Which of 13 mercury-doped crystals has a change in volume per atom of 0.690 %, within 0.100 %? We calculate the change in volume per atom for one candidate at a time with PBEsol in the unnamed code.

The following table gives the known distance to the site's neighbours of the candidates. All values are from earlier calculations.

```
candidate   crystal structure                      defect  mean distance to neighbours (Å)
ZnTe                 wurtzite  Hg-doped, cell of 36 atoms                            2.782
LaAlO3                   R-3c  Hg-doped, cell of 70 atoms                            2.147
TaNbAl6                  C2/m  Hg-doped, cell of 48 atoms                            2.856
TiAl2                I4_1/amd  Hg-doped, cell of 24 atoms                            2.838
AlIn3P4                 P-43m  Hg-doped, cell of 32 atoms                            2.524
Ga3In4As7                 R3m  Hg-doped, cell of 42 atoms                            2.632
SrCl2                fluorite  Hg-doped, cell of 48 atoms                            2.952
Al3Sb2P                  Imm2  Hg-doped, cell of 30 atoms                            2.664
Sc6InCd                 P-6m2  Hg-doped, cell of 48 atoms                            3.128
MgAlInO4                  R3m  Hg-doped, cell of 28 atoms                            2.145
ZnCdSi2As4                I-4  Hg-doped, cell of 64 atoms                            2.610
GaCuS2                  I-42d  Hg-doped, cell of 32 atoms                            2.539
Al6SbAs5                 P3m1  Hg-doped, cell of 48 atoms                            2.597
```

Earlier results for mercury-doped crystals show that those with a larger distance to the site's neighbours mostly have a smaller change in volume per atom. This guides the choice. The search begins with Hg-doped GaCuS2, which gives 3.770 %. Too high. We pick a candidate with a larger distance to the site's neighbours, Hg-doped Sc6InCd (3.128 Å). The result is -0.302 %. A straight line through the last two results puts the target at a distance to the site's neighbours of about 2.985 Å. Among those left, Hg-doped SrCl2 comes nearest (2.952 Å). It gives 0.059 %. A linear estimate from the last two results gives a distance to the site's neighbours of about 2.644 Å. The closest remaining candidate is Hg-doped Ga3In4As7, at 2.632 Å. The result is 0.678 %. The search is complete. This is the crystal it was looking for.